Screening crystals that contain nitrogen for a target minimum direct gap

I search 12 crystals that contain nitrogen for a minimum direct gap of 1.409 eV, within 0.100 eV. Each candidate gets its own LDA (VWN) calculation in FLEUR. Before these calculations, PBEsol serves to relax the crystal structures.

I start from the known mean atomic mass of the candidates, listed here.

| candidate | mean atomic mass (u) |
|---|---|
| YScGaInN4 (P2/m) | 46.80 |
| ScAl2GaN4 (R3m) | 28.08 |
| ScInN2 (I-42d) | 46.95 |
| AlN (NiAs type) | 20.49 |
| Sc2AlInN4 (P4/mmm) | 35.97 |
| GaInN2 (P3m1) | 53.14 |
| Si3N4 (I-43d) | 20.04 |
| Zr3Sn3N8 (R-3m) | 52.99 |
| ScInN2 (Cmmm) | 46.95 |
| ScAlGa2N4 (P-42m) | 33.43 |
| YAl5N6 (P2/m) | 25.65 |
| InBN2 (I-42d) | 38.41 |

The choice follows a trend from earlier results for crystals that contain nitrogen: a higher mean atomic mass mostly comes with a smaller minimum direct gap.

My first calculation is for AlN and gives 5.162 eV.

That is too high, so I take a crystal with a higher mean atomic mass next: Zr3Sn3N8, whose mean atomic mass is 52.99 u. It gives 1.695 eV.

The value is too high. Next is GaInN2, with a higher mean atomic mass of 53.14 u, and it gives 0.369 eV.

I have no untried candidate left in the range that matters. The data and the search rule put the mean atomic mass of the wanted crystal between 52.99 u and 53.14 u, yet every remaining crystal lies outside that window. Zr3Sn3N8 comes closest with 1.695 eV.